**Selecting a crystal from films with (11-20) faces that contain carbon by its electron affinity**

Using LDA in GPAW, I calculate the electron affinity of 10 films with (11-20) faces that contain carbon one at a time until one reaches 4.4 eV within 0.1 eV. Before these calculations, I relaxed the crystal structures with PBEsol. I list below the known band gap of the candidates, as obtained in earlier calculations.

| candidate | crystal structure | film | band gap (eV) |
|---|---|---|---|
| VInC2(11-20) | R3m | 10.2 Å | 0.28 |
| CsKPtC2(11-20) | – | 10 Å, Cs at the surface | 0.88 |
| Si6SnC(11-20) | R3m | 3.7 Å | 0.18 |
| TiSiC2(11-20) | P3m1 | 9.7 Å | 0.91 |
| SiGePbC(11-20) | R3m | 3.8 Å | 0.79 |
| Al2TeC(11-20) | R3m | 5.4 Å | 0.15 |
| K2PtC2(11-20) | – | 10 Å, K at the surface | 0.59 |
| In2CS(11-20) | R3m | 3.8 Å | 1.12 |
| B2CS(11-20) | R3m | 8.7 Å | 0.57 |
| Si3SnC4(11-20) | P3m1 | 8.0 Å | 0.22 |

The choice follows what earlier results show for films with (11-20) faces that contain carbon, namely that the electron affinity tends to fall as the band gap rises.

First I calculate In2CS(11-20) and get 4.2 eV. Since this falls short, the next candidate should have a smaller band gap. I choose CsKPtC2(11-20), at 0.88 eV, and get 1.4 eV. The rule of thumb fails for CsKPtC2(11-20): its result is further from the target. So the band gap does not settle it, and I keep searching. Since the value is too low, the next candidate should have a smaller band gap. Al2TeC(11-20) (0.15 eV) is chosen and gives 4.4 eV. This crystal meets the target, and I end the search.